The question is which of 8 crystals of space group Pmm2 that contain phosphorus reaches a Fermi velocity of 4.32 ×10⁵ m/s within 0.07 ×10⁵ m/s. Calculations with PBE in GPAW 26.7.0 address one candidate at a time. The table below lists the mean nearest-neighbour distance of every candidate, taken from earlier calculations.

```
candidate  mean nearest-neighbour distance (Å)
TaNbP2                                   2.543
GaSbAsP                                  2.521
AlBSbP                                   2.209
ZnSiSbP                                  2.419
ZnPbSbP                                  2.560
ZnSnBiP                                  2.562
MgCuPCl                                  2.330
BP2N                                     1.844
```

The choice relies on earlier results for crystals of space group Pmm2 that contain phosphorus: where the mean nearest-neighbour distance is larger, the Fermi velocity is mostly lower. First candidate: ZnSnBiP. Its Fermi velocity is 4.00 ×10⁵ m/s. That is too low. Next comes a crystal with a smaller mean nearest-neighbour distance: GaSbAsP, at 2.521 Å. It gives 5.20 ×10⁵ m/s. Too high. Next is ZnPbSbP, with the larger mean nearest-neighbour distance of 2.560 Å, giving 4.29 ×10⁵ m/s. This crystal matches the target of 4.32 ×10⁵ m/s. The search ends after three runs.